Among 15 films that contain zinc, we looked for one with an electron affinity of 4.42 eV, within 0.09 eV. The electron affinity was calculated with HSE06@PBE in GPAW, candidate by candidate. A prior relaxation with PBEsol supplied the crystal structures.

Earlier calculations gave the band gap of each candidate. The table lists them.

| candidate | crystal structure | film | band gap (eV) |
|---|---|---|---|
| ZnGeO3(11-20) | R-3 | 7.5 Å | 3.7 |
| Mg5ZnO6(100) | – | 13 Å, Mg at the surface | 4.9 |
| ZnSiS3(010) | Cc | 22.2 Å | 2.8 |
| MgZnTe2(11-20) | R3m | 11.0 Å | 2.7 |
| Zn2CdSe3(10-10) | P6_3mc | 3.5 Å | 2.9 |
| Mg3Zn2O5(010) | Immm | 8.5 Å | 4.2 |
| CaZn2Sb2(0001) | – | 8 Å, Zn at the surface | 0.9 |
| Zn3Te2S(11-20) | P3m1 | 8.3 Å | 2.7 |
| ZnF2(001) | – | 8 Å, Zn at the surface | 6.0 |
| Zn2Te3O8(001) | C2/c | 17.3 Å | 4.8 |
| ZnCdTeSe(11-20) | P3m1 | 4.3 Å | 3.2 |
| Zn4TeSe3(10-10) | – | 14 Å, Te at the surface | 1.9 |
| NaZnF3(001) | Pnma | 5.4 Å | 6.3 |
| Mg3ZnSn2O6(100) | – | 13 Å, Sn at the surface | 2.4 |
| MgZnSe2(11-20) | P3m1 | 4.1 Å | 3.9 |

Earlier results for films that contain zinc showed a pattern. Those with a larger band gap mostly had a smaller electron affinity. This guided the choice. A first calculation on ZnCdTeSe(11-20) gave an electron affinity of 3.09 eV. That was too low. So a crystal with a smaller band gap came next: CaZn2Sb2(0001), with 0.9 eV. It gave 4.47 eV. This was the crystal we were looking for. The search stopped.